Searching crystals that contain aluminium for a target band gap

Among 14 crystals that contain aluminium, one with a band gap of 2.936 eV to within 0.100 eV is sought. Each candidate in turn is calculated with PBEsol0 in VASP. Before these calculations, the structures were relaxed with r2SCAN.

The following table gives the known mean atomic mass of every candidate.

| candidate | structure | mean atomic mass (u) |
|---|---|---|
| AlGa2In3Sb6 | P31m | 103.45 |
| AlGa2SbAs2 | P3m1 | 73.01 |
| AlCuSe2 | I-42d | 62.12 |
| InAlN2 | P-4m2 | 42.45 |
| YScAl2O6 | P-3m1 | 28.38 |
| La2AlBiO6 | C2/m | 60.98 |
| AlGa2In2Sb5 | I-4m2 | 100.49 |
| Sc3Al3Ga2P8 | Cmm2 | 37.69 |
| Al4Ga3InN8 | Cm | 34.00 |
| La2AlBiO6 | P-6m2 | 60.98 |
| AlCuSe2 | R3m | 62.12 |
| YScAl4N6 | Cm | 27.15 |
| Al2GaSb2As | Imm2 | 73.69 |
| Al3AsP2 | Imm2 | 36.30 |

Among crystals that contain aluminium, a higher mean atomic mass has mostly gone together with a smaller band gap in earlier results, and the choice of candidates follows this trend.

La2AlBiO6 (C2/m) is taken first, with a result of 4.131 eV. Too high a result calls for a higher mean atomic mass. The choice falls on Al2GaSb2As, whose mean atomic mass is 73.69 u, and it gives 1.885 eV. A linear estimate from the last two results places the target near a mean atomic mass of 67.74 u. The closest remaining candidate is AlGa2SbAs2, at 73.01 u, which yields 0.975 eV. The value for AlGa2SbAs2 departs from the target, which the rule of thumb did not predict. The mean atomic mass is thus not all that counts, and the search proceeds. Since the value is too low, AlCuSe2 (I-42d) is chosen next for its lower mean atomic mass of 62.12 u. It yields 2.870 eV. It is thus the crystal that was looked for.